## Searching among crystals of space group Cmmm that contain sulfur for a prescribed band gap

Which of 10 crystals of space group Cmmm that contain sulfur has a band gap of 1.123 eV, within 0.050 eV, is examined here with HSE06@PBE in GPAW 26.7.0, the band gap being calculated for one candidate at a time. Prior to these calculations, the structures were relaxed with PBEsol. Known values of the mean atomic mass for the candidates are collected in the following table.

| candidate | mean atomic mass (u) |
|---|---|
| Mg4TeSeS2 | 46 |
| Pb4SeS3 | 125 |
| Mg3ZnS2O2 | 29 |
| Mg3PbSe2S2 | 63 |
| Na2YS2F | 36 |
| ZnCd3S4 | 66 |
| ZrHfS4 | 66 |
| Mg3ZnS4 | 33 |
| MgCd3S4 | 61 |
| Mg3ZnSe2S2 | 45 |

Earlier results indicate that, within crystals of space group Cmmm that contain sulfur, the band gap mostly falls as the mean atomic mass rises: those with a higher mean atomic mass have a smaller band gap. The search was directed on this basis.

The first crystal examined is Pb4SeS3, and its band gap is 0.556 eV.

This result is too low, so a crystal with a lower mean atomic mass is taken next: ZnCd3S4, with a mean atomic mass of 66 u. It gives 1.089 eV.

This crystal is therefore the one that was sought, and the search was concluded after two runs.